This section describes how I searched for the pressure at which the lattice parameter c of CrSi2 (P6_422) equals 6.331 Å within 0.002 Å, with calculations at the PBE level in VASP 6.6.1. Only 0, 1.5, 3 and 4.5 GPa can be used as settings.

A first run at 0 GPa results in 6.361 Å.
The value so far is too high. Since pressure usually shortens the lattice parameters, I moved to 3 GPa, which gave 6.332 Å.
With 6.332 Å at 3 GPa, the target is met after two runs.